Finding the strain along [11-20] under uniaxial stress that gives SrBi2O6 (P-31m) the wanted band gap

The question was at which strain along [11-20] under uniaxial stress the band gap of SrBi2O6 (P-31m) comes to 2.55 eV, within 0.01 eV. I answered it by calculations with mBJ in VASP 6.6.1. All structures had first been relaxed with r2SCAN, and the calculations were made on those. As it stands, we can compute results at 0, +1, +2 and +3 % and at no other settings.

The calculation at +2 %, the first of the series, gave 2.44 eV. The result is too low, but a single run cannot indicate the direction. A second run at +3 % gave 2.39 eV. A linear estimate based on the last two runs gives about -0.2 %, so I took the nearest available setting, 0 %. It gave 2.55 eV. As this is within the tolerance, no further runs were needed. The search took three runs in total.